**Screening films with (010) faces that contain phosphorus for a chosen electron affinity**

The question is which of 13 films with (010) faces that contain phosphorus has an electron affinity of 4.00 eV, within 0.03 eV. The electron affinity is calculated for one candidate at a time with PBEsol in GPAW 26.7.0.

Here are the values of band gap for the candidates, all from earlier calculations:

| candidate | crystal structure | film | band gap (eV) |
|---|---|---|---|
| Ga5AsP4(010) | Cm | 7.8 Å | 1.143 |
| AlIn2P3(010) | Imm2 | 12.2 Å | 1.208 |
| AlIn2Sb2P(010) | Imm2 | 4.4 Å | 0.590 |
| AlIn3As2P2(010) | Cm | 6.2 Å | 0.428 |
| AlInP2(010) | Pmc2_1 | 20.8 Å | 1.340 |
| Al3As2P(010) | Cc | 11.9 Å | 0.941 |
| Si2P2S(010) | Cmc2_1 | 6.3 Å | 0.781 |
| In3Sb2P(010) | Imm2 | 6.7 Å | 0.261 |
| Al4SbAs2P(010) | Cm | 6.1 Å | 0.145 |
| In3SbP2(010) | Imm2 | 19.4 Å | 0.344 |
| Sr3P4(010) | Fdd2 | 4.3 Å | 1.373 |
| Cd2AsP(010) | – | 8 Å, P at the surface | 0.646 |
| Al4Sb2AsP(010) | Cm | 8.3 Å | 0.869 |

The choice of candidates is guided by earlier results for films with (010) faces that contain phosphorus, in which a larger band gap has mostly gone together with a smaller electron affinity. The search begins with In3Sb2P(010), for which the electron affinity is 4.55 eV. That is too high, so the next candidate should have a band gap that is larger: AlIn2Sb2P(010), with 0.590 eV. It gives 4.00 eV. This is the one we were after, which ends the search after two runs.